In this example, runs with MACE-MPA-0+D3(BJ) in MACE are made at different settings of biaxial strain in the (0001) plane until the density of ScAlIn2O6 (R3) lies within 0.020 g/cm³ of 5.751 g/cm³. The admissible settings are -2.4, -1.2, 0, +1.2 and +2.4 %, and no values between them are computed.

The search starts at −2.4 %. The result there is 5.925 g/cm³. Result so far: too high. Physical basis for the next step: stretching a crystal usually lowers its density. Next setting: −1.2 %, giving 5.844 g/cm³.

The last two results, joined by a straight line, meet the target at about +0.2 %. At 0 %, the available setting closest to this, the result is 5.765 g/cm³. Since this value is within the tolerance, no further run is needed. In total, the search took three runs.

All runs described above are collected in the following table in the order of execution.

```
strain (%)  density (g/cm³)
−2.4                  5.925
−1.2                  5.844
0                     5.765
```